We want a crystal with a minimum direct gap of 2.11 eV, to within 0.10 eV, from a list of 11 crystals of space group P-4m2. The calculations, with LDA in SIESTA, go one candidate at a time.

For each of the candidates, the mean nearest-neighbour distance is known from previous calculations:

| candidate | mean nearest-neighbour distance (Å) |
|---|---|
| Ga2SbP | 2.45 |
| AlBN2 | 1.68 |
| GaAlN2 | 1.89 |
| AlBP2 | 2.11 |
| AlBAs2 | 2.21 |
| Si2GeSn | 2.46 |
| MgHgSe2 | 2.58 |
| SiSnC2 | 1.98 |
| TiSO | 2.04 |
| Si3Ge | 2.36 |
| LiIn3P2Te2 | 2.59 |

Among crystals of space group P-4m2, a larger mean nearest-neighbour distance has mostly gone together with a smaller minimum direct gap in earlier results, and the search makes use of this.

1. Starting with AlBP2, we find a minimum direct gap of 0.63 eV.
2. The last result lies below the target, which calls for a smaller mean nearest-neighbour distance. The candidate AlBN2, at 1.68 Å, yields 3.00 eV.
3. Joining the last two results with a straight line points to a mean nearest-neighbour distance near 1.84 Å. The closest remaining candidate is GaAlN2, at 1.89 Å, which yields 3.21 eV.
4. Contrary to what the mean nearest-neighbour distance suggested, GaAlN2 takes the result further from the target. The rule of thumb has its limits, and we carry on. To bring the value down toward the target, we take TiSO, with a larger mean nearest-neighbour distance of 2.04 Å. Its result is 0.73 eV.
5. A straight line through the last two results puts the target at a mean nearest-neighbour distance of about 1.96 Å. Of the candidates left, SiSnC2 comes nearest (1.98 Å), and it gives 2.09 eV.

The target of 2.11 eV has now been reached closely enough, and this crystal ends the search after five runs.